Finding a desired band gap among crystals that contain zinc

The goal is a band gap of 1.72 eV, within 0.10 eV. We test 16 crystals that contain zinc one by one, using HSE06@PBE in GPAW. The crystal structures were relaxed with PBEsol beforehand. The mean atomic mass is known for every candidate. It is listed below.

```
candidate       structure  mean atomic mass (u)
CaZn3S4              P3m1                  45.6
ZnGa2O4            spinel                  38.4
Ca4ZnCdN4            Cmmm                  39.4
ZnSnSe2                Pm                  85.5
ZnBe2H6              C222                   9.9
NaLiZnS2            I-4m2                  31.9
MgZn2Se2S           I-4m2                  57.5
MgZn2O3            P6_3mc                  33.8
Mg3ZnSeS3            Pmm2                  39.2
ZnAgPS4               I-4                  47.5
MgZn5Se6               R3                  68.8
ZnBe2CdO4              Pm                  32.5
Zn3Al2GaIn3O12         Cm                  40.8
MgZnHg2Te4           Pmm2                 125.2
Zn2Hg2SeS3           P3m1                  88.4
ZnCd3Se2S2           P3m1                  78.1
```

In earlier results for crystals that contain zinc, a smaller band gap mostly comes with a higher mean atomic mass. Candidates are chosen with this in mind.

First, Mg3ZnSeS3: the band gap is 3.64 eV.

This is too high, so a crystal with a higher mean atomic mass is next: ZnSnSe2, with 85.5 u. It gives 0.59 eV.

A straight line through the last two results puts the target at a mean atomic mass of about 68.3 u. Of the remaining candidates, MgZn5Se6 comes nearest, at 68.8 u. It gives 2.53 eV.

A straight line gives about 75.8 u for the mean atomic mass. Among the remaining crystals, ZnCd3Se2S2 (78.1 u) is nearest. The result is 1.71 eV.

This is the crystal sought. In total, four runs were made.